Which shear strain between [11-20] and [0001] gives SiC (P6_3mc) the mean nearest-neighbour distance we want?

We want to know at which shear strain between [11-20] and [0001] the mean nearest-neighbour distance of SiC (P6_3mc) comes to 1.881 Å, allowing 0.001 Å either way. SevenNet-l3i5 calculations in SevenNet 0.13.0 will tell us. In this exercise, calculations are limited to 0, +1.8, +3.6 and +5.4 %.

The first run, at 0 %, gives 1.895 Å.
Our first run sat at the end of the range of settings, and its value came out too high. Only settings on one side remain, so we try +1.8 % next, which gives 1.890 Å.
A linear estimate based on the last two runs points to about +5.0 %. We take the nearest available setting, +5.4 %, which gives 1.881 Å.
This lies within the tolerance of the target, so no further runs are needed.

The table gives the complete set of runs described above, from first to last.

| strain (%) | mean nearest-neighbour distance (Å) |
|---|---|
| 0 | 1.895 |
| 1.8 | 1.890 |
| 5.4 | 1.881 |